**Search for a target formation energy in a set of crystals that contain zirconium**

The aim is to find, among 15 crystals that contain zirconium, a crystal whose formation energy is -0.770 eV/atom to within 0.100 eV/atom. Candidates are calculated one after another using r2SCAN in VASP. The candidates and their mean atomic mass, which is already known, are given below.

<table>
<tr><th>candidate</th><th>structure</th><th>mean atomic mass (u)</th></tr>
<tr><td>ZrHf2Nb</td><td>Pmm2</td><td>135.3</td></tr>
<tr><td>ZrHfSi4</td><td>C2/m</td><td>63.7</td></tr>
<tr><td>ZrSnSe4</td><td>I-4</td><td>87.6</td></tr>
<tr><td>ZrSi3C4</td><td>P3m1</td><td>27.9</td></tr>
<tr><td>ZrHfGe2O8</td><td>C2/m</td><td>45.2</td></tr>
<tr><td>ZrTa2W2C5</td><td>Imm2</td><td>88.1</td></tr>
<tr><td>Zr4TeSeN4</td><td>C2/m</td><td>62.7</td></tr>
<tr><td>ZrMnO3</td><td>R3c</td><td>38.8</td></tr>
<tr><td>Zr3NbMo2N6</td><td>Cm</td><td>53.5</td></tr>
<tr><td>ZrHf2GeO8</td><td>I-42m</td><td>54.1</td></tr>
<tr><td>ZrRuN2</td><td>C2/m</td><td>55.1</td></tr>
<tr><td>ZrHf3Si8</td><td>Amm2</td><td>70.9</td></tr>
<tr><td>ZrGeO4</td><td>P-42_1m</td><td>38.0</td></tr>
<tr><td>Zr2WMo3N6</td><td>P3m1</td><td>61.5</td></tr>
<tr><td>Zr3Al</td><td>P6_3/mmc</td><td>75.2</td></tr>
</table>

In earlier results for crystals that contain zirconium, the mean atomic mass and the formation energy mostly rise together, so that a higher mean atomic mass tends to accompany a higher formation energy. This informs the choice of candidate.

For the first candidate, ZrHfSi4, the formation energy comes out as -0.607 eV/atom. The value lies above the target. Moving to a lower mean atomic mass, the next choice is Zr2WMo3N6 (mean atomic mass: 61.5 u), with the result -0.782 eV/atom. Since the value is sufficiently close to the target of -0.770 eV/atom, this is the crystal that was being looked for. The search required two runs.